Matching a required effective hole mass within a set of crystals that contain hafnium

This entry documents a search among 13 crystals that contain hafnium for an effective hole mass of 0.728 mₑ (tolerance 0.050 mₑ), evaluating candidates individually with PBE in SIESTA 5.4.2. The crystal structures were relaxed beforehand with r2SCAN.

Earlier calculations give the following values of band gap for the candidates.

| candidate | structure | band gap (eV) |
|---|---|---|
| KScHf2O6 | P4/mmm | 1.8 |
| Hf2Si2SO7 | Cm | 3.4 |
| HfSi2GeO8 | Pmmm | 1.6 |
| ZrHfTi2O8 | C2/m | 2.1 |
| HfSnSO2 | P4/mmm | 0.7 |
| Sr3Hf2SnO9 | P4/mmm | 2.9 |
| Hf3SnPb2O9 | P-3m1 | 2.2 |
| Hf2SnPbO6 | Amm2 | 2.3 |
| HfSn5N8 | I-4 | 0.4 |
| ZrHfGe2O6 | P4mm | 1.4 |
| NaScHf2O6 | Amm2 | 3.2 |
| KLaHf2O6 | Amm2 | 3.5 |
| HfSnS4 | I2_12_12_1 | 0.5 |

For crystals that contain hafnium, earlier results indicate that band gap and effective hole mass mostly rise together. Candidates with a larger band gap are therefore expected to have a larger effective hole mass.

The first candidate is ZrHfTi2O8, with an effective hole mass of 1.915 mₑ. As the result exceeds the target, the next candidate should have a smaller band gap. HfSn5N8, with 0.4 eV, yields 0.428 mₑ. On a straight line through the last two points, the target corresponds to a band gap of approximately 0.7 eV. The nearest remaining crystal, HfSnSO2 (0.7 eV), gives 0.118 mₑ. The result for HfSnSO2 moved away from the target, contrary to the rule of thumb. The band gap therefore does not determine the outcome alone. Since the result is below target, KScHf2O6 is chosen for its larger band gap of 1.8 eV. It gives 1.230 mₑ. The straight line through the two most recent results reaches the target at a band gap of about 1.3 eV. ZrHfGe2O6, whose band gap of 1.4 eV is nearest, yields 0.743 mₑ. The search therefore ends with this crystal, having required five runs in total.